This search goes through 15 crystals of two elements to find a maximum zone-centre phonon frequency without LO shift of 217.2 cm⁻¹, within 6.0 cm⁻¹. We calculate the maximum zone-centre phonon frequency without LO shift with MEAM in LAMMPS for one crystal at a time. The table below lists the mean atomic mass of each candidate, which is already known:

| candidate | structure | mean atomic mass (u) |
|---|---|---|
| Al6Co | C2/m | 31.55 |
| Co3Pd2 | C2/m | 77.93 |
| NiPd | P4/mmm | 82.56 |
| YMg | CsCl type | 56.61 |
| Cu5Pt | P2/m | 85.47 |
| Co3Cu2 | Immm | 60.78 |
| Co5Pd3 | Pm | 76.74 |
| Ni4Pd | R-3m | 68.24 |
| Ni3Pd | C2/m | 70.62 |
| Ni2Pd | P-3m1 | 74.60 |
| Al2Ni | CdI2 type | 37.55 |
| Ni5Pd3 | P2/m | 76.59 |
| CoNi3 | Cmmm | 58.75 |
| TiAl | P4/mmm | 37.42 |
| V4Pd5 | I4/mmm | 81.76 |

To choose among the candidates, the search uses what earlier results show for crystals of two elements, namely that a higher mean atomic mass mostly comes with a lower maximum zone-centre phonon frequency without LO shift.

We begin with Ni4Pd and obtain 292.6 cm⁻¹. Too high, so we pick a crystal with a higher mean atomic mass, namely Cu5Pt at 85.47 u. It yields 216.1 cm⁻¹. This crystal is therefore the one the search looks for.